The question here is what biaxial strain in the (0001) plane brings the density of Ge7Sn (P3m1) to 5.05 g/cm³, to within 0.01 g/cm³. Calculations with GFN1-xTB in tblite 0.8.0 answer it. The settings we could run are -1.5, 0, +1.5 and +3 %. Nothing in between was computed.

Starting at +3 % gives 4.96 g/cm³.

The value so far is too low. Since stretching a crystal usually lowers its density, the next run goes to +1.5 %, which gives 5.06 g/cm³. With 5.06 g/cm³ at +1.5 %, the target is met. The search took two runs in all.